### Picking one of the crystals of space group P-3m1 that contain carbon by its formation energy

Using PBE in ABINIT, the formation energy of 9 crystals of space group P-3m1 that contain carbon is calculated one at a time until one comes to -0.8032 eV/atom, within 0.0800 eV/atom. We already know the mean atomic mass of all the candidates. They are listed here:

\begin{tabular}{lr}
\hline
candidate & mean atomic mass (u) \\
\hline
MgAu2C2 & 88.5 \\
Rb4AuIrC4 & 77.9 \\
Zr2TiC3 & 44.4 \\
Hf2TiC3 & 73.5 \\
Cr2CN & 32.5 \\
MgAl2C2 & 20.5 \\
MgTl2C2 & 91.4 \\
TiTa2C3 & 74.3 \\
Rb4AuRhC4 & 69.0 \\
\hline
\end{tabular}

Among crystals of space group P-3m1 that contain carbon, a higher mean atomic mass has mostly gone with a higher formation energy in earlier results. That helped decide which candidate to try.

I started with Hf2TiC3, which gave -0.9264 eV/atom. The result lies below the target. The next candidate was Rb4AuIrC4, with a higher mean atomic mass of 77.9 u, and it gave 0.0876 eV/atom. The linear estimate from the last two results is a mean atomic mass of about 74.0 u. The remaining candidate nearest to that is TiTa2C3, at 74.3 u, and it gave -0.7705 eV/atom. That matches the target of -0.8032 eV/atom within the tolerance, so this is the crystal I was looking for. It took three runs to find it.